# Searching among crystals that contain chlorine for a prescribed band gap

This section follows a search among 12 crystals that contain chlorine for a band gap of 5.92 eV, within 0.20 eV, in which the candidates are calculated one at a time with GLLB-SC in GPAW. All structures had first been relaxed with r2SCAN, and the present calculations were carried out on these relaxed structures. The candidates are listed below together with their mean atomic mass, which is known already.

```
candidate   structure  mean atomic mass (u)
Na4Br3Cl        Pm-3m                 45.89
ZnSiCl6           R-3                 38.27
KClO3            Pnma                 24.51
Rb2PbCl6        Fm-3m                 65.65
Cs2LiInCl6       R-3m                 60.03
Cs2LiYCl6       Fm-3m                 57.44
CsTlCl3         Fm-3m                 88.73
PbClF          P4/nmm                 87.22
KAuCl4         P2_1/c                 62.98
BiCl2F         P4/mmm                 74.72
Cs2InAgCl6      Fm-3m                 70.12
Cs2PtCl6        Fm-3m                 74.84
```

Earlier results for crystals that contain chlorine show that those with a higher mean atomic mass mostly have a smaller band gap. This guides the choice among the candidates.

For the first candidate, KClO3, the band gap is found to be 8.73 eV. As the last result is too high, we move to Na4Br3Cl, whose mean atomic mass is higher at 45.89 u, and obtain 8.22 eV. To bring the result down, a crystal with a higher mean atomic mass is chosen, namely KAuCl4 at 62.98 u, and it yields 2.67 eV. A linear estimate through the last two points gives a mean atomic mass of about 52.97 u for the target. The remaining candidate closest to this is Cs2LiYCl6, with 57.44 u, and the calculation gives 8.46 eV. Taking the last two results as lying on a straight line, one expects the target near a mean atomic mass of 59.87 u. We therefore calculate Cs2LiInCl6, whose mean atomic mass of 60.03 u is the closest left, and obtain 6.01 eV. The value lies within the tolerance, so this is the crystal the search was meant to find.